Searching crystals of space group Cm that contain silver for a crystal with the wanted maximum zone-centre phonon frequency without LO shift

Among 9 crystals of space group Cm that contain silver, I look for one with a maximum zone-centre phonon frequency without LO shift of 321.4 cm⁻¹, within 8.0 cm⁻¹, calculating one candidate at a time with PET-OMat-S in UPET 0.3.1. From earlier calculations, the candidates have the following values of mean nearest-neighbour distance.

```
candidate     mean nearest-neighbour distance (Å)
Ta4Co6CuAg                                   2.50
Nb3Co6AgW3                                   2.49
Al3NiAg3                                     2.58
Ag2HgSiTeSe3                                 2.49
InAgSn                                       3.10
Cu3AgPt                                      2.57
CoNi2Ag3                                     2.53
Al3AgSn                                      2.84
VMnAg5                                       2.86
```

I let earlier results for crystals of space group Cm that contain silver guide the choice. In those, the maximum zone-centre phonon frequency without LO shift is mostly lower where the mean nearest-neighbour distance is larger.

Nb3Co6AgW3 goes first, at 372.5 cm⁻¹. The value is too high. Next is Al3NiAg3, with a larger mean nearest-neighbour distance of 2.58 Å, and it gives 325.6 cm⁻¹. That is within the tolerance, so this is the crystal the search was for.